## Identifying which of the crystals that contain calcium meets a set elastic constant C11

This search looked for a crystal among 11 crystals that contain calcium whose elastic constant C11 was 115.29 GPa to within 4.00 GPa. Each candidate was calculated separately with r2SCAN in VASP 6.6.1. For each candidate, formation energy was available from earlier calculations and is shown here.

```
candidate,structure,formation energy (eV/atom)
CaCN2,R-3m,-1.080
Ca6AuSiN2,Fm-3m,-0.826
CaTaNO2,P4/mmm,-2.559
Ca2Si,antifluorite,-0.539
Ca6SiBiN2,Fm-3m,-0.982
SrCa3,Cu3Au type,0.014
Ca3PbO,Pm-3m,-1.776
Ca3GeO,Pm-3m,-1.745
Ca6SiGeO2,P4/mmm,-1.694
CaCu2S2,I4/mmm,-1.003
CaIn3,Cu3Au type,-0.402
```

Earlier results for crystals that contain calcium showed that those with a higher formation energy mostly had a lower elastic constant C11. This guided the choice of candidates.

The first candidate was SrCa3, with an elastic constant C11 of 19.69 GPa. The value was too low. The search moved to a lower formation energy with Ca2Si (-0.539 eV/atom), which gave 88.36 GPa. The last two results, joined by a straight line, suggested a formation energy of about -0.756 eV/atom. The next run was therefore for Ca6AuSiN2, at -0.826 eV/atom, and gave 113.28 GPa. This crystal was accepted as the one sought, which ended the search.